A sequence of runs with r2SCAN in the unnamed code is carried out to identify the pressure at which the mean nearest-neighbour distance of La (hcp) equals 3.5747 Å within 0.0100 Å. The settings considered here are restricted to 0, 2, 4 and 8 GPa.

At 0 GPa, a value of 3.7202 Å is obtained. It is known that pressure usually brings the atoms closer together. With the current value too high, the calculation was therefore repeated at 2 GPa, which yielded 3.6363 Å. From a straight line through the two most recent results, the target is expected at about 3.5 GPa. The run is made at 4 GPa, the nearest available setting, and gives 3.5691 Å. With this value, the target of 3.5747 Å is met within the tolerance, so the search was ended after three runs.